At which share of Sn replaced by Si does the lattice parameter c of SnO2 (rutile) reach 2.88 Å, within 0.02 Å? Calculations with rigid-ion Morse in LAMMPS should answer this. The choice is limited to 0, 25, 50, 75 and 100 %. Settings in between can't be run.

Run one is at 100 % and yields 2.74 Å.

We started at the end of the range, and the result came out too low. That leaves settings on one side only. Next is 75 %, which gives 2.88 Å.

Close enough to the target of 2.88 Å. The search ends after two runs.